This search runs through 10 point defects in crystals that contain carbon to find a defect formation energy of 4.339 eV, allowing 0.100 eV. Calculations with LDA in CP2K 2026.2 are done for one crystal at a time.

Earlier calculations give the outward shift of the neighbours for every candidate. The values are as follows.

```
candidate,crystal structure,defect,mean outward shift of neighbours (Å)
Ge2Sn3C,P3m1,"Ge-on-C antisite, cell of 24 atoms",0.3
Si2C3,I-4m2,"C vacancy (site 4 of 4), cell of 49 atoms",-0.1
Si2GeC,P-4m2,"C-on-Si antisite, cell of 32 atoms",-0.3
Si2GeSnC2,Cm,"Sn-on-Ge antisite, cell of 36 atoms",0.1
Si5Ge2SnC4,Cm,"Sn-on-Si antisite (site 1 of 5), cell of 24 atoms",0.2
Si2C,P3m1,"C vacancy (site 2 of 2), cell of 23 atoms",-0.1
Ti4AlGeC2,P-6m2,"Al vacancy, −1.2% biaxial strain in the (0001) plane, cell of 31 atoms",0.0
Ti4CN3,Pm-3m,"Ti vacancy (next to 2 C and 4 N), cell of 31 atoms",0.0
Si5Ge3SnC3,Cm,"C vacancy (next to 3 Si), cell of 23 atoms",0.5
SiC,P6_3mc,"C-on-Si antisite (site 2 of 2), cell of 32 atoms",-0.2
```

Previous results for point defects in crystals that contain carbon relate the two properties. Those with a larger outward shift of the neighbours mostly have a lower defect formation energy, and this directs the choice. For the first candidate, the C vacancy in Si5Ge3SnC3, the calculated defect formation energy is 0.700 eV. The value lies below the target. Next comes the Sn-on-Ge antisite in Si2GeSnC2, which has a smaller outward shift of the neighbours, namely 0.1 Å, and gives 1.283 eV. To raise the value, a candidate with a smaller outward shift of the neighbours is taken: the C-on-Si antisite in SiC, at -0.2 Å. The result is 4.327 eV. The result matches the target of 4.339 eV within the tolerance. This crystal is the one looked for.